# Searching crystals of space group R-3m for a chosen volume per atom

Using PBE in the unnamed code, we search 13 crystals of space group R-3m for one with a volume per atom of 9.5 Å³, allowing a deviation of 1.0 Å³. Candidates are calculated one at a time.

We already have the mean atomic mass for all candidates, as listed below.

| candidate | mean atomic mass (u) |
|---|---|
| BaAl2Os | 95 |
| Ga3P | 60 |
| K2ICl | 60 |
| Cd3O | 88 |
| CuCrO2 | 37 |
| Al2Ga3N5 | 33 |
| W | 184 |
| Mn2SbN3 | 46 |
| Nb | 93 |
| Mn2RuSe4 | 75 |
| InAs2 | 88 |
| Bi | 209 |
| Ga2Sb3 | 101 |

Among crystals of space group R-3m, earlier results suggest that the volume per atom is mostly larger when the mean atomic mass is higher. The search makes use of this trend.

The first candidate is Cd3O, with a volume per atom of 19.6 Å³. That is too high. Moving to a lower mean atomic mass, we take CuCrO2, whose mean atomic mass is 37 u. Its result is 11.2 Å³. Too high. The next choice is Al2Ga3N5, with a lower mean atomic mass of 33 u, and it yields 9.2 Å³. Since this is close enough to 9.5 Å³, we have found the crystal and stop here after three runs.